At which biaxial strain in the (100) plane does the volume per atom of Ca2AgSn (Amm2) come to 27.224 Å³? We accept results within 0.070 Å³. The calculations use PBEsol in GPAW 26.7.0. Only the following settings are possible for the runs: -1.2, 0, +1.2 and +2.4 %.

The first run is at +1.2 %. It gives 27.624 Å³. The value so far is too high. We know that stretching a crystal usually gives it more volume. So the next run used -1.2 %. It gave 26.720 Å³. A straight line through the last two runs reaches the target at about +0.1 %. The nearest setting we can use is 0 %. It gives 27.177 Å³. That is close enough to the target of 27.224 Å³. The search stops here.

The table below lists all runs in the order they were made.

<table>
<tr><th>strain (%)</th><th>volume per atom (Å³)</th></tr>
<tr><td>1.2</td><td>27.624</td></tr>
<tr><td>-1.2</td><td>26.720</td></tr>
<tr><td>0</td><td>27.177</td></tr>
</table>